We want to find the biaxial strain in the (010) plane at which W3Si4Ge2 (Fmm2) has a density of 10.614 g/cm³, give or take 0.030 g/cm³. To find it, we run PBEsol calculations in VASP. The available settings are limited to -1.6, -0.8, 0, +0.8 and +1.6 %.

Our first try is at 0 %, which gives 10.750 g/cm³. Our current value is too high, and stretching a crystal usually lowers its density. The search therefore moves to +1.6 %, which gives 10.472 g/cm³.

A straight line through the last two runs reaches the target at about +0.78 %. The nearest setting available is +0.8 %, which gives 10.609 g/cm³. This lies within the tolerance around the target of 10.614 g/cm³, and the search stops after three runs.